We want to find the strain along [100] under uniaxial stress at which AlB2PN2 (I-4m2) has a mean nearest-neighbour distance of 1.753 Å, give or take 0.001 Å. To find it, we run PET-MAD-S 1.6 calculations in UPET 0.3.1. The available settings are limited to -3.6, -2.4, -1.2 and 0 %.

Our first try is at 0 %, which gives 1.776 Å. Our current value is too high, and stretching a crystal usually moves its atoms apart. The search therefore moves to -1.2 %, which gives 1.768 Å. The last two runs, joined by a straight line, put the target at roughly -3.5 %. At -3.6 %, the closest setting to that, the result is 1.753 Å. This is close enough to the target, and no further runs are needed.